## The thickness of a hydrogen-capped film with (110) faces at which SnC (zinc blende) reaches the target band gap

At which thickness of a hydrogen-capped film with (110) faces does the band gap of SnC (zinc blende) reach 2.89 eV, within 0.06 eV? Calculations with PBEsol in VASP are used to find out. The accessible settings are limited to 3.6, 5.3, 7.1 and 8.9 Å.

The search begins at 5.3 Å, which gives 2.24 eV.

The result lies below the target. To learn which way to move, a second run is made at 7.1 Å. It gives 2.10 eV.

As the previous step went in the wrong direction, the next run is made on the other side, at 3.6 Å. It gives 2.92 eV.

This is within the tolerance, and the search ends.

The table gives every run in order of execution.

```json
[
  {"thickness (Å)": 5.3, "band gap (eV)": 2.24},
  {"thickness (Å)": 7.1, "band gap (eV)": 2.10},
  {"thickness (Å)": 3.6, "band gap (eV)": 2.92}
]
```